Identification of a crystal with a specified electron affinity among sheets that contain selenium

From a set of 10 sheets that contain selenium, a crystal with an electron affinity of 4.5 eV, within 0.1 eV, is to be found by successive LDA calculations with VASP. The following table lists the candidates together with their band gap, taken from earlier calculations.

```
candidate,form,band gap (eV)
MnSnP2Se6,single layer,0.43
GaSe,"turned 180°, Se over Se",1.76
Ga3TeSeS,single layer,1.72
GaInSe2,2 layers,1.08
Sn2Se3S,single layer,0.67
Ge4SeS3,single layer,1.05
WMo3Se2S6,single layer,1.80
BiSb3Se6,single layer,0.49
PtSnSe2S2,single layer,0.66
SnSe2,2 layers,0.58
```

Among sheets that contain selenium, a smaller electron affinity has mostly been found together with a larger band gap in earlier work. The selection is guided accordingly. The first candidate, GaSe, yields an electron affinity of 4.0 eV. A smaller band gap is sought next because the value is too low, and Ge4SeS3, with a band gap of 1.05 eV, gives 3.5 eV. The result for Ge4SeS3 moves away from the target, contrary to the rule of thumb, indicating that band gap alone does not determine the outcome. The search is continued. A smaller band gap is sought next because the value is too low, and MnSnP2Se6, with a band gap of 0.43 eV, gives 4.5 eV. This result is within the tolerance, so this crystal was identified as the one sought.